Band gap among crystals that contain zinc

We look for a band gap of 0.6 eV, within 0.1 eV, among 10 crystals that contain zinc. Each candidate gets its own PBE+D3(BJ)+U calculation in VASP 6.6.1. The geometries used here were relaxed with PBEsol first.

The following table gives the mean atomic mass, known in advance, for all candidates:

| candidate | mean atomic mass (u) |
|---|---|
| ZnHgSiS4 (I-4) | 60.33 |
| ZnHgSiSe4 (I-4) | 87.13 |
| ZnHgSiSe2S2 (C2) | 73.73 |
| MgZnO2 (Pmc2_1) | 30.42 |
| ZnO (wurtzite) | 40.69 |
| EuZn2As2 (P-3m1) | 86.51 |
| ZnHgSiSe2S2 (P-4) | 73.73 |
| Mg7ZnTe2Se6 (Amm2) | 60.28 |
| Zn6TeSe3S2 (P3m1) | 68.41 |
| MgZnO2 (R3m) | 30.42 |

The choice is guided by earlier results. For crystals that contain zinc, a higher mean atomic mass mostly means a smaller band gap.

1. We start with MgZnO2 (Pmc2_1), which gives 2.6 eV.
2. Too high. Next comes EuZn2As2, whose mean atomic mass is higher at 86.51 u. Its result is 0.0 eV.
3. This is too low. The next candidate should have a lower mean atomic mass. Zn6TeSe3S2, at 68.41 u, gives 0.6 eV.

Its result meets the target of 0.6 eV. This crystal is the answer.